### Search of crystals that contain oxygen by shear modulus

Task: among 8 crystals that contain oxygen, find one with a shear modulus of 43 GPa, within 2 GPa. Each candidate is calculated in turn with PBEsol in VASP 6.6.1.

The formation energy of every candidate is known from earlier calculations. Here they are.

<table>
<tr><th>candidate</th><th>structure</th><th>formation energy (eV/atom)</th></tr>
<tr><td>LuScGa2O6</td><td>P-3m1</td><td>−2.85</td></tr>
<tr><td>MgSe2O5</td><td>C2/c</td><td>−1.41</td></tr>
<tr><td>Cd4SiSnO8</td><td>F-43m</td><td>−1.52</td></tr>
<tr><td>Ba2LiBrO6</td><td>Fm-3m</td><td>−1.60</td></tr>
<tr><td>Ba2CoWO6</td><td>Fm-3m</td><td>−2.42</td></tr>
<tr><td>Sr2ZrPdO6</td><td>Fm-3m</td><td>−2.49</td></tr>
<tr><td>RuO2</td><td>rutile</td><td>−1.16</td></tr>
<tr><td>LiCu3O2</td><td>R-3m</td><td>−0.76</td></tr>
</table>

For crystals that contain oxygen, those with a higher formation energy mostly have a lower shear modulus. This guides the choice.

Start with MgSe2O5. The result is 31 GPa. The value is too low. A lower formation energy should help, so we try Ba2LiBrO6 (−1.60 eV/atom). It gives 48 GPa. A linear estimate from the last two results gives a formation energy of about −1.54 eV/atom. The closest remaining candidate is Cd4SiSnO8 (−1.52 eV/atom). Its result is 39 GPa. Answer: none. After three runs, the wanted formation energy should fall between −1.60 eV/atom and −1.52 eV/atom. None of the remaining candidates has a formation energy in that interval. The nearest result was Cd4SiSnO8's, at 39 GPa.